Finding the pressure at which Be2C (antifluorite) reaches a given minimum direct gap

At which pressure does Be2C (antifluorite) have a minimum direct gap of 4.14 eV, within 0.01 eV? The calculations below, done with PBEsol in VASP 6.6.1, answer this. Runs are possible only at 0, 5, 10, 15 and 20 GPa.

The first run, at 0 GPa, gives 4.10 eV. With the first run at the limit of the range giving a value that was too low, every remaining setting lies on one side of it. Next in line was 10 GPa, which gave 4.18 eV. The linear estimate from the last two runs is about 5.0 GPa. The closest setting available is 5 GPa, giving 4.14 eV. That is within the tolerance of the target, so the search ends here.